Calculations with r2SCAN in the unnamed plane-wave code are used to find out at which pressure the lattice parameter c of La2ScInO6 (P2_1/c) equals 5.8020 Å, within 0.0050 Å. Only the following settings are available for runs: 0, 3, 6 and 9 GPa.

Starting at 0 GPa, we find 5.8690 Å. Because pressure usually shortens the lattice parameters, a result that is too high points toward 3 GPa. Running at 3 GPa, we obtain 5.8333 Å. A straight line through the last two runs reaches the target at about 5.6 GPa. The nearest available setting is 6 GPa, which gives 5.7996 Å. The value falls within the tolerance, so no further runs are needed. In all, the search took three runs.